# Finding the thickness of a film with (11-20) faces that gives GaInP2 (R3m) a chosen mean nearest-neighbour distance

At which thickness of a film with (11-20) faces does the mean nearest-neighbour distance of GaInP2 (R3m) come to 2.407 Å? The tolerance is 0.001 Å. To answer this, I ran MACE-MPA-0 calculations in MACE. We were limited to runs at 4, 6, 8 and 10 Å.

The search begins at 10 Å. Here the result is 2.409 Å. A value above the target at the end of the range leaves only one direction open. The run with 8 Å comes next and gives 2.406 Å. The result matches 2.407 Å within the tolerance. So the search stops after two runs.